Target: a density of 4.820 g/cm³ for CoNi3Si8 (C2/m), within 0.007 g/cm³, reached by adjusting the biaxial strain in the (010) plane. Method: PBE, in SIESTA. Calculations are available only at the following settings: -0.75, 0, +0.75 and +1.5 %.

At 0 %, the starting point, the calculation gives 4.773 g/cm³. So far the result is too low. It is known that stretching a crystal usually lowers its density. The search therefore continues with −0.75 %, and the calculation returns 4.818 g/cm³. The deviation from the target is now within the tolerance. The search therefore ends after two runs.